Screening crystals that contain gallium by band gap

Using vdW-DF-cx in SIESTA, we calculate the band gap of 10 crystals that contain gallium one at a time until one reaches 1.601 eV, within 0.070 eV.

We already know the mean atomic mass of every candidate, as the table shows.

| candidate | mean atomic mass (u) |
|---|---|
| Sc2GaInS6 (R3) | 46.68 |
| GaN (wurtzite) | 41.87 |
| GaRu (CsCl type) | 85.40 |
| Sc2GaInO6 (R3) | 37.04 |
| Mg2GaCuTe4 (I-42m) | 86.53 |
| GaInSb2 (R-3m) | 107.02 |
| Ga2InN3 (P3m1) | 49.38 |
| AlGa2Sb3 (I-4m2) | 88.62 |
| GaCuO2 (P6_3/mmc) | 41.32 |
| GaIn5P6 (P-4m2) | 69.14 |

Earlier results for crystals that contain gallium show that those with a higher mean atomic mass mostly have a smaller band gap. We use this to guide the choice. We start with Sc2GaInO6, whose band gap comes out at 3.021 eV. We need a lower value, so we choose GaRu, with a higher mean atomic mass of 85.40 u. Its result is 0.000 eV. The result falls short, so we pick GaN, whose mean atomic mass is lower at 41.87 u. We obtain 1.812 eV. A linear estimate from the last two results points to a mean atomic mass of about 46.94 u. We take Sc2GaInS6, at 46.68 u the closest remaining candidate, and obtain 1.587 eV. That value matches the target, 1.601 eV, and the search ends after four runs.